Which of 9 silver-doped crystals that contain silicon has a change in volume per atom of 0.7 %, within 0.1 %? I calculated the change in volume per atom with MACE-MPA-0 in MACE 0.3.16, one candidate at a time. Values of the distance to the site's neighbours from earlier calculations are available for all candidates. They are listed here.

| candidate | crystal structure | defect | mean distance to neighbours (Å) |
|---|---|---|---|
| HfTiSi2 | Pmc2_1 | Ag-doped, cell of 32 atoms | 2.79 |
| Si2GeO6 | C2 | Ag-doped, cell of 36 atoms | 1.97 |
| Mg2Si | antifluorite | Ag-doped, cell of 48 atoms | 2.77 |
| Ni4Si3Ge | R3 | Ag-doped, cell of 32 atoms | 2.70 |
| YNi2Si2 | I4/mmm | Ag-doped, cell of 25 atoms | 2.49 |
| SiC | P6_3mc | Ag-doped, cell of 32 atoms | 2.12 |
| Pt2Si | P31m | Ag-doped, cell of 27 atoms | 2.88 |
| CdCu2SiS4 | Pmn2_1 | Ag-doped, cell of 32 atoms | 2.57 |
| TiPtSi2 | Pm | Ag-doped, cell of 32 atoms | 2.74 |

For silver-doped crystals that contain silicon, earlier results indicate that a larger distance to the site's neighbours mostly goes with a smaller value of change in volume per atom, and I chose the candidates with this in mind.

My first calculation was for Ag-doped Pt2Si. The result is 0.5 %. The result lies below the target, so the next candidate was Ag-doped HfTiSi2, with a smaller distance to the site's neighbours of 2.79 Å. Its result is 0.7 %. This crystal is the one I was looking for.